Among 11 crystals of space group Immm, we seek one with a degree of spin polarisation near the Fermi level of 57.4 %, allowing a deviation of 3.0 %. Each candidate is calculated separately with PBE, using Quantum ESPRESSO 7.5. Earlier calculations supply the mean nearest-neighbour distance of the candidates, and the table below gathers these values.

```
candidate	mean nearest-neighbour distance (Å)
MnFeCo2	2.4498
Fe3Ni2	2.4662
Ni2Pd	2.5503
Hf3V2N5	2.1892
Sr3Ni2O5	2.1151
Ni2Pt	2.5755
Ti2CrN3	2.0788
Ni3Pd2	2.5010
Sc3FeC4	1.8714
Fe2Ni3	2.4983
Zr2VCN2	2.2180
```

The choice of candidates followed a trend seen in earlier results for crystals of space group Immm, where a larger mean nearest-neighbour distance mostly comes with a higher degree of spin polarisation near the Fermi level. For Ni2Pt, the first crystal tried, the result is 73.9 %. Since the value lies above the target, the search moves to a smaller mean nearest-neighbour distance and takes MnFeCo2 (2.4498 Å), which yields 8.6 %. From a straight line through the previous two points, the target should correspond to a mean nearest-neighbour distance of about 2.5437 Å. The candidate nearest to this is Ni2Pd, with 2.5503 Å, which gives 82.4 %. Drawing a straight line through the two most recent results places the target near a mean nearest-neighbour distance of 2.5163 Å. The nearest remaining candidate is Ni3Pd2 (2.5010 Å), which yields 80.5 %. Being above the target, this calls for a smaller mean nearest-neighbour distance. The next candidate is therefore Fe3Ni2, whose mean nearest-neighbour distance of 2.4662 Å leads to 57.5 %. With 57.5 %, Fe3Ni2 meets the target of 57.4 % after five runs.